**Among crystals that contain sulfur: a crystal with a target static permittivity**

The search is among 8 crystals that contain sulfur. The target is a static permittivity of 9.1, within 0.1. Calculations are made singly, with PBEsol in the unnamed plane-wave code.

The band gap of each candidate is known from earlier calculations. The values are listed below.

| candidate | band gap (eV) |
|---|---|
| CuCSN (R3m) | 2.1 |
| Zn2SeS (Cm) | 1.7 |
| BaSO4 (Cmcm) | 5.7 |
| MgZnS2 (R3m) | 2.4 |
| La2S3 (P-3m1) | 2.1 |
| ZnS (P6_3mc) | 2.1 |
| AlAgS2 (P6_3/mmc) | 1.5 |
| Zn6SeS5 (P31m) | 2.0 |

It has been found for crystals that contain sulfur that, where the band gap is larger, the static permittivity is mostly lower. This guides the search.

The first candidate is CuCSN. Its static permittivity comes out as 5.7. The result is too low. A smaller band gap is therefore sought. AlAgS2 is chosen (1.5 eV), and it gives 10.2. From a straight line through the last two results, about 1.6 eV is expected for the band gap. Zn2SeS is nearest among those left, with 1.7 eV. It gives 9.5. Too high a value is found. Next comes Zn6SeS5, whose band gap is larger, at 2.0 eV. The result is 9.1. The target of 9.1 is met by this crystal. The search stops here.